Question: for which biaxial strain in the (001) plane is the volume per atom of Pt3Sn (Cu3Au type) equal to 16.40 Å³, within 0.01 Å³? I settle it with calculations at the PET-MAD-S 1.6 level in UPET. Runs are only possible at -1, 0, +1 and +2 %.

A first run at +1 % yields 16.31 Å³.

+2 % is the next setting I try, because the value is too low and stretching a crystal usually gives it more volume. It yields 16.40 Å³. With this I have met the target of 16.40 Å³ after two runs.